GaInO3 (R3c): adjusting biaxial strain in the (10-10) plane to reach a set density

Goal: a density of 6.90 g/cm³ (within 0.01 g/cm³) for GaInO3 (R3c), reached by changing the biaxial strain in the (10-10) plane. Calculations were done with PBEsol in VASP. Only the settings -1, 0, +1 and +2 % were available for the runs.

The search began at 0 %. The result was 6.98 g/cm³. Because stretching a crystal usually lowers its density and the last result was too high, the next setting followed directly: +1 %. Its run gave 6.90 g/cm³. It lay within the tolerance, and the search stopped there.